## Matching a set mean nearest-neighbour distance within crystals of space group P3m1

Which of these 17 crystals of space group P3m1 has a mean nearest-neighbour distance of 2.00 Å, within 0.03 Å? We find out by calculating one candidate after another with r2SCAN in VASP 6.6.1.

For each candidate we already have the mean atomic mass:

```
candidate    mean atomic mass (u)
Pb2SbBr                       154
Cr3Re7                        146
AlInBi2                       140
Ni7Si2Ge2                      56
Zn4Hg2SeS5                     75
Cd4TeS3                        84
TiNb3C2N2                      47
Zn4Se3S                        66
Zr5Ge3PbC3                     76
Al2GaB3As6                     50
NbMo3C2N2                      54
ZrSi3Ge3C                      51
Al2SbAs                        63
SiGe4C3                        44
HgPb5Te3S3                    143
OsPbAsP                       126
Ca2Mg4Bi3As                    88
```

For crystals of space group P3m1, earlier results point one way: a higher mean atomic mass mostly comes with a larger mean nearest-neighbour distance. The choice of candidate follows this. The first run, for Al2GaB3As6, gives 2.20 Å. Too high. So next a crystal with a lower mean atomic mass: SiGe4C3, whose mean atomic mass is 44 u. It gives 1.99 Å. This is the crystal that was sought, with a value matching 2.00 Å.